The band gap of Cs2MnTe2 (Ibam) is to be brought to 1.841 eV, within 0.004 eV, by choice of the strain along [010] under uniaxial stress. Runs at several settings are calculated with SCAN in VASP. Prior to these calculations, the structures were relaxed with r2SCAN. No settings other than -4.5, -3, -1.5 and 0 % are accessible for the runs.

The search is started at -3 %, where 1.793 eV results. The result is too low, and the direction cannot be told from a single run. At -1.5 %, 1.829 eV is then found. The direction was right, but the step was too short. A run further on, at 0 %, gives 1.841 eV. With this, the target of 1.841 eV is met within the tolerance, and the search is ended.